# Finding the biaxial strain in the (001) plane that gives Na3BiO4 (Cmmm) a desired density

The question here is at which biaxial strain in the (001) plane the density of Na3BiO4 (Cmmm) reaches 5.363 g/cm³, within 0.010 g/cm³. Calculations with PET-OMat-S in UPET are used to answer it. Calculations are available only at the following settings: -2.4, -1.6, -0.8 and 0 %.

We begin at 0 % and obtain 5.225 g/cm³. With the result too low, we can rely on a simple physical fact: stretching a crystal usually lowers its density. The setting that this suggests next is -0.8 %, and it gives 5.298 g/cm³.

The last two runs, joined by a straight line, suggest about -1.51 %. We therefore try -1.6 %, the nearest available setting, which gives 5.370 g/cm³. This is within the tolerance, so the search ends here after three runs.